Calculations with PBE in VASP are used to determine the strain along [0001] under uniaxial stress at which the mean nearest-neighbour distance of Co2NiRuSi8 (R3m) equals 2.3119 Å, within 0.0006 Å. Calculations are available only at the following settings: -3, -2, -1 and 0 %.

Run 1 is made at 0 % and gives 2.3168 Å.

It is known that stretching a crystal usually moves its atoms apart. As the value was too high, the search moved to -1 %, and the result was 2.3121 Å. The run at -1 % gives 2.3121 Å, which meets the target of 2.3119 Å. The search took two runs.